### Biaxial strain in the (0001) plane and the band gap of Zn3SeS2 (P3m1)

The aim is to find the biaxial strain in the (0001) plane at which the band gap of Zn3SeS2 (P3m1) reaches 1.67 eV, within 0.01 eV. Calculations with PBE+D3(BJ) in SIESTA 5.4.2 are used to answer this. Calculations are available only at -4.5, -3, -1.5 and 0 %, so the question can be answered only for these settings.

The first run, at 0 %, gives 1.69 eV. Because the opening run at the extreme end of the range already produced a value above the target, the search could move in one direction only. At -3 % the result was 1.62 eV.

The last two runs, joined by a straight line, point to roughly -0.9 %. Since -1.5 % is the nearest setting available, it is calculated next and gives 1.67 eV. Since the target of 1.67 eV is met within the tolerance, the search stops here.